Calculations with WC in GPAW, done one candidate at a time, are used to find which of 11 crystals of space group P-6m2 has a density of states near the Fermi level of 0.094 states/eV per atom within 0.020 states/eV per atom. Relaxed structures served as input, obtained beforehand with r2SCAN. The table lists the candidates with their known mean atomic masses.

```
candidate  mean atomic mass (u)
NbCo6Mo                   67.81
NbRh6Mo                  100.79
Zn3GaAs2P                 63.81
Zn3AlAs2P                 57.71
Sc2GaP3                   42.09
In2CdGeO6                 51.07
Hf2TaNbN4                 85.86
Zn3InAs2P                 70.25
BeSiN2                    16.28
Sc2TlP3                   64.54
Zn3TlAs2P                 83.05
```

The choice is guided by earlier results for crystals of space group P-6m2: those with a higher mean atomic mass mostly have a higher density of states near the Fermi level. Sc2GaP3 comes first. Its density of states near the Fermi level is 0.238 states/eV per atom. Too high a value calls for a lower mean atomic mass. The candidate BeSiN2, with 16.28 u, is calculated next and gives 0.111 states/eV per atom. Here the crystal that was looked for is found, and no further candidates are needed.